### Which of the crystals of space group P2/m has the wanted bulk modulus?

This search goes through 14 crystals of space group P2/m, calculating one bulk modulus at a time with PBE+D3(BJ) in VASP, until one comes within 1.0 GPa of 14.0 GPa. For each candidate we already have the mean nearest-neighbour distance from previous calculations:

```
candidate,mean nearest-neighbour distance (Å)
ZrSnSe4,2.698
Hf2PtSnS8,2.479
ScAgBr4,2.681
ZrHfSe4,2.670
Sb4Te3Se3,2.900
ZrPtSe4,2.583
SnPbI4,3.199
PtSnS4,2.428
MgZnBr4,2.639
ZrPtS4,2.449
MgZnI4,2.864
SnPb3I8,3.219
ZnCdCl4,2.508
Sb2TeSeS,2.796
```

Earlier results for crystals of space group P2/m show that those with a larger mean nearest-neighbour distance mostly have a lower bulk modulus. We use this to guide the choice of the next candidate. For ZrSnSe4, the first candidate, the calculated bulk modulus is 35.4 GPa. The value lies above the target. We therefore choose a crystal with a larger mean nearest-neighbour distance, namely SnPbI4 (3.199 Å), which gives 14.2 GPa. This crystal is the one we were looking for, so the search ends after two runs.